Which pressure gives Al3InAs4 (P-43m) a lattice parameter a of 5.731 Å, within 0.007 Å? Runs with PBEsol in the unnamed plane-wave code settle the question. Calculations are available only at the following settings: 0, 1.5, 3 and 6 GPa.

The run at 0 GPa comes first and gives 5.771 Å. The value so far is too high. Since pressure usually shortens the lattice parameters, the next run uses 3 GPa, which gives 5.694 Å. The last two runs, joined by a straight line, meet the target at about 1.6 GPa. The run at 1.5 GPa, the nearest available, gives 5.731 Å. With this value inside the tolerance, the search is complete after three runs.